Screening crystals of two elements by volume per atom

We searched 11 crystals of two elements for a volume per atom of 19.7 Å³ (tolerance 0.5 Å³), calculating one candidate after another with vdW-DF in SIESTA.

The candidates with their known mean atomic mass:

| candidate | mean atomic mass (u) |
|---|---|
| Ta2O5 (Cmmm) | 63 |
| YMg3 (Fm-3m) | 40 |
| TiO2 (I4_1/amd) | 27 |
| CaSi2 (R-3m) | 32 |
| AlN (P-6m2) | 20 |
| MgH2 (Pbcn) | 9 |
| HfSi2 (Cmcm) | 78 |
| MgO (rock salt) | 20 |
| HfO2 (Pca2_1) | 70 |
| ScTa5 (P-62m) | 158 |
| IrRu (P-3m1) | 147 |

Among earlier results for crystals of two elements, those with a higher mean atomic mass mostly have a larger volume per atom, which guides the choice here.

1. Starting with HfSi2, we obtain 17.2 Å³.
2. The value is too low, so the next candidate, IrRu, has a higher mean atomic mass (147 u). It yields 14.7 Å³.
3. With IrRu the result drifted away from the target, against expectation from the mean atomic mass. So the mean atomic mass is not all that counts, and we went on. Since the value falls short, we chose ScTa5, with a higher mean atomic mass of 158 u, and obtained 19.6 Å³.

This meets the target of 19.7 Å³, so it is the crystal in question.